The question here is which strain along [100] under uniaxial stress gives MnCoPt6 (P4mm) a mean nearest-neighbour distance of 2.746 Å, within 0.001 Å. I calculated it with PET-OMat-S in UPET. I have 0, +0.5, +1 and +1.5 % to choose from when setting up runs, and nothing in between.

At 0 % the result is 2.748 Å.

Since the starting setting was already an extreme one and the result was too high, I could only move in one direction. The next run, with +1 %, gives 2.743 Å.

The linear estimate from the last two points is about +0.40 %. I ran the closest available setting, +0.5 %, and got 2.746 Å.

This lies within the tolerance, which ends the search after three runs.